Which strain along [100] under uniaxial stress gives Sr2TiRuO6 (P4/mmm) a volume per atom of 12.443 Å³, within 0.020 Å³? We answer this with PBE calculations in VASP. We restrict the search to -3, -1.5, 0, +1.5 and +3 %, since these are the only settings at which a run is possible.

We start with 0 % and obtain 12.256 Å³. The value so far is too low. Since stretching a crystal usually gives it more volume, we move to +1.5 %, which gives 12.343 Å³. A linear estimate from the last two runs points to about +3.2 %. We run at +3 %, the closest setting we have, and get 12.434 Å³. We are now within the tolerance, so no further run is needed. The search takes three runs in total.